Dependence of the volume per atom of Cs2NaCoF6 (Fm-3m) on the strain along [111] under uniaxial stress

At what strain along [111] under uniaxial stress does the volume per atom of Cs2NaCoF6 (Fm-3m) come to 16.10 Å³, within 0.01 Å³? To find out, calculations were run with PBEsol in VASP 6.6.1. Calculations are available only at the settings -1.5, -1, -0.5 and 0 %.

The initial run is made at 0 % and gives 16.13 Å³.

It is established that stretching a crystal usually gives it more volume. Since the value so far is too high, the search moved to -0.5 %, where the calculation gave 16.10 Å³.

This meets the target of 16.10 Å³ within the tolerance, and the search concludes after two runs.